The target is a refractive index of 1.83, within 0.02. There are 11 crystals that contain iodine to choose from. Candidates are calculated one by one, using PBEsol in VASP 6.6.1. Earlier calculations give the band gap of each candidate. The table lists them.

| candidate | band gap (eV) |
|---|---|
| CsNaI2O8 (R-3m) | 2.3 |
| Ca2SbI (R-3m) | 1.0 |
| Cs3RbI2Br2 (I4mm) | 3.6 |
| NaI (CsCl type) | 2.3 |
| KIO3 (R3m) | 2.1 |
| NaI (rock salt) | 3.6 |
| K2AgI3 (P-3m1) | 2.4 |
| SrICl (half-Heusler) | 4.1 |
| Li4IN (R-3m) | 1.6 |
| RbNaI2O8 (R-3m) | 2.2 |
| K4IBr2Cl (I4/mmm) | 3.8 |

Earlier results cover crystals that contain iodine. In them, the refractive index is mostly lower where the band gap is larger. This helps decide which candidate to try. The first calculation is for Ca2SbI. It gives a refractive index of 2.69. The result is above the target. A crystal with a larger band gap is needed. K4IBr2Cl has a band gap of 3.8 eV, and it gives 1.73. Too low. The next candidate needs a smaller band gap. That is Cs3RbI2Br2, at 3.6 eV. Its result is 1.82. This crystal meets the target of 1.83. The search is complete.